For Zr3Ag3Hg2 (Pmm2), the pressure giving a lattice parameter c of 5.2635 Å (within 0.0080 Å) is determined by PBEsol calculations in the unnamed plane-wave code. The available settings are limited to 0, 2, 4 and 8 GPa.

At 0 GPa, the first run yields 5.3511 Å. Because pressure usually shortens the lattice parameters, a value that is too high points to the next setting, 4 GPa. It gives 5.2621 Å. The result meets the target of 5.2635 Å within tolerance, so the search stops here, after two runs.